Goal: a minimum direct gap of 2.180 eV, with a tolerance of 0.090 eV. Candidates: 8 crystals of three elements. Method: HSE12 in VASP, one crystal per run. These calculations used structures already relaxed with r2SCAN.

Candidates with their known mean atomic mass:

| candidate | structure | mean atomic mass (u) |
|---|---|---|
| MgBi2O6 | P4_2/mnm | 60 |
| Ga2BP3 | I-4m2 | 41 |
| In2BP3 | I-4m2 | 56 |
| NaLi2P | Heusler | 17 |
| V2ZnO6 | C2/m | 29 |
| Ag3PSe4 | Pmn2_1 | 84 |
| ZrRuTe | half-Heusler | 107 |
| MgBi2O6 | P-42_1m | 60 |

Earlier results for crystals of three elements show that a higher mean atomic mass mostly goes with a smaller minimum direct gap. This guides the choice.

First up: In2BP3. Result: 1.334 eV.

Below target, so V2ZnO6 is chosen for its lower mean atomic mass of 29 u. It yields 4.138 eV.

A straight line through the last two results puts the target at a mean atomic mass of about 48 u. Closest among those left is Ga2BP3 (41 u), which gives 1.728 eV.

In total, three runs were made. Following the rule that guided the search, the results point to a mean atomic mass between 29 u and 41 u. No untried candidate has a mean atomic mass there. The closest one was Ga2BP3, at 1.728 eV. This ends the search without a match.